Finding the biaxial strain in the (001) plane that gives LiHO (P4/nmm) a chosen minimum direct gap

This section determines the biaxial strain in the (001) plane that brings the minimum direct gap of LiHO (P4/nmm) to 4.847 eV within 0.007 eV. The calculations use r2SCAN in Quantum ESPRESSO 7.5. We take the crystal structures from relaxations carried out beforehand with PBE+D3(BJ). The calculations cover only the settings -1, 0, +1 and +2 %.

The first run, at 0 %, gives 4.935 eV. Too high a value and only one run leave the direction open. A second calculation at +2 % returns 4.849 eV. Here the result reaches the target of 4.847 eV within the tolerance, and the search ends.